The question addressed here is at which strain along [110] under uniaxial stress the density of Al7NiPt2Ru4 (P4mm) reaches 9.166 g/cm³, within 0.009 g/cm³, and it is answered by MACE-MPA-0 calculations in MACE 0.3.16. Calculations are available only at -2.4, -1.2, 0, +1.2 and +2.4 %, so the answer can be given only in terms of these settings.

The first setting tried is 0 %, which gives 9.080 g/cm³.

The present value is too low. Given that stretching a crystal usually lowers its density, the appropriate step is towards −1.2 %, and the run at that setting returned 9.126 g/cm³.

A linear estimate based on the last two runs puts the target near −2.2 %. Since the closest setting available is −2.4 %, the run is made there, with a result of 9.167 g/cm³.

This falls within the tolerance around the target of 9.166 g/cm³, so the search closes after three runs.